At which biaxial strain in the (0001) plane does the volume per atom of GaSe (R3m) reach 23.530 Å³, within 0.100 Å³? PBE+D3(BJ) calculations in GPAW answer this. The set of possible settings consists of -3, -1.5, 0, +1.5 and +3 % and nothing in between.

At 0 %, the first calculation yields 24.536 Å³.

We know that stretching a crystal usually gives it more volume. With the current value too high, this points to -3 %, which yields 23.520 Å³.

With this run the target 23.530 Å³ is met within the tolerance. The search is complete after two runs.

Between the runs, an interpolation places the exact value of 23.530 Å³ near -2.97 %.